The aim is the biaxial strain in the (100) plane at which TaNbO5 (Pmm2) has a band gap of 4.029 eV, within 0.020 eV. Runs with HSE06@PBE in GPAW 26.7.0 are used to find it. All calculations use crystal structures relaxed previously with PBE. Runs are available only at -2, -1, 0, +1 and +2 %.

The first run, at 0 %, gives 3.929 eV. The first value falls short of the target. A run at -2 % is needed to show the direction and yields 3.736 eV.

A linear estimate points to roughly +1.0 %, so the next run is at the nearest setting, +1 %. It gives 4.029 eV. This meets the target of 4.029 eV within the tolerance, and the search stops after three runs.